## Matching a wanted minimum optical phonon frequency within a set of crystals of three elements

The target is a minimum optical phonon frequency of 47.6 cm⁻¹, within 2.0 cm⁻¹. There are 11 crystals of three elements to choose from. Each is calculated in turn with PBE in GPAW. Earlier calculations report the mean nearest-neighbour distance for all candidates. The values are collected in the following table.

\begin{tabular}{lrr}
\hline
candidate & structure & mean nearest-neighbour distance (Å) \\
\hline
LiGaTe2 & I-42d & 2.69 \\
MnCdSe2 & R3m & 2.58 \\
Ta2NbGe6 & C222 & 2.68 \\
NaAuTe & P6\_3/mmc & 2.97 \\
Al3As2P & P3m1 & 2.43 \\
AgAuPb2 & Heusler & 3.17 \\
NbAlO4 & P-4m2 & 1.91 \\
LiAg3Br4 & C2/m & 2.86 \\
AgSbS2 & R3m & 2.58 \\
ZrSnO4 & P-4m2 & 2.05 \\
HfNiSi & half-Heusler & 2.51 \\
\hline
\end{tabular}

For crystals of three elements, earlier results link the mean nearest-neighbour distance and the minimum optical phonon frequency. A larger mean nearest-neighbour distance mostly means a lower minimum optical phonon frequency. The choice of candidates follows this rule.

We start with Ta2NbGe6, which gives 79.4 cm⁻¹. Since the value is too high, we move to a larger mean nearest-neighbour distance. The candidate is LiAg3Br4 (2.86 Å), which gives 29.6 cm⁻¹. By a linear estimate, the target needs a mean nearest-neighbour distance of about 2.79 Å. Among the remaining crystals, LiGaTe2 is closest at 2.69 Å. Its result is 47.1 cm⁻¹. The value fits the target within the tolerance. The search ends after three runs.